SnSe2 (single layer): adjusting the biaxial strain in its plane to obtain a set electron affinity

Using RPBE in GPAW, we searched for the biaxial strain in its plane at which the electron affinity of SnSe2 (single layer) came to 4.94 eV, within 0.01 eV. All crystals had first been relaxed with PBE, and these structures were then used for the calculations. Calculations could be done only for the settings 0, +0.5, +1 and +2 %, and no values between or beyond these were available.

I started at 0 %, which gave 4.90 eV.

The value from the first run was too low, and that run had been made at one end of the range of settings. This left only settings on one side, and of these +1 % was run next, giving 4.94 eV.

The result was within the tolerance, and the search ended here after two runs.